## Setting the density of ScInN2 (R-3m) by adjusting the biaxial strain in the (0001) plane

The question here is at which biaxial strain in the (0001) plane the density of ScInN2 (R-3m) reaches 6.419 g/cm³, to within 0.010 g/cm³. We answer it with PBEsol calculations in VASP 6.6.1. Only the settings -0.75, 0, +0.75 and +1.5 % are available for runs.

A first calculation at 0 % yields 6.561 g/cm³. As stretching a crystal usually lowers its density, and the result so far is too high, +0.75 % is tried next. It yields 6.492 g/cm³. A straight line through the last two runs reaches the target at about +1.54 %. The nearest available setting is +1.5 %, which gives 6.423 g/cm³. That is within the tolerance, and the search is complete.